At what pressure does Zn6Te2Se3S (P3m1) get a lattice parameter a of 4.061 Å, within 0.003 Å? Calculations with Stillinger-Weber in LAMMPS answer that. Runs were only possible at 0, 1.5, 3 and 4.5 GPa, so the answer is limited to those points.

I began at 0 GPa and got 4.097 Å. Here the physics helps: pressure usually shortens the lattice parameters. With the current value too high, the search moves to 3 GPa, giving 4.062 Å. That is within tolerance of the target, so the search stops here.